### Finding a crystal with a chosen minimum direct gap among crystals of three elements

We look for a minimum direct gap of 3.528 eV, within 0.100 eV, among 13 crystals of three elements. The candidates are calculated one after the other with PBEsol, run in FLEUR MaX-R8.1. Before these calculations, each structure had been relaxed with HSE06. Each candidate comes with a known mean atomic mass, as listed here.

```
candidate              mean atomic mass (u)
CdSnO3 (R-3)                          55.82
Li2SnTe3 (Imm2)                       85.90
ScB3N4 (P-43m)                        16.68
KNbO3 (P4mm)                          36.00
AlInAs2 (P3m1)                        72.91
Zn2SeO (P-4m2)                        56.43
BaSr3O4 (Pm-3m)                       58.02
CuScO2 (R-3m)                         35.12
TiNiGe (half-Heusler)                 59.73
NbAlO4 (P2_12_12)                     30.65
Li4IN (R-3m)                          28.11
ZrSiO4 (I4_1/amd)                     30.55
SrZrO3 (R-3c)                         45.37
```

Earlier results for crystals of three elements show that those with a higher mean atomic mass mostly have a smaller minimum direct gap. We use this to guide the choice.

First in line is Li4IN. The calculated minimum direct gap is 1.907 eV.

We are below the target, so the next crystal should have a lower mean atomic mass. ScB3N4 fits, with 16.68 u, and gives 3.489 eV.

This crystal meets the target of 3.528 eV. The search took two runs.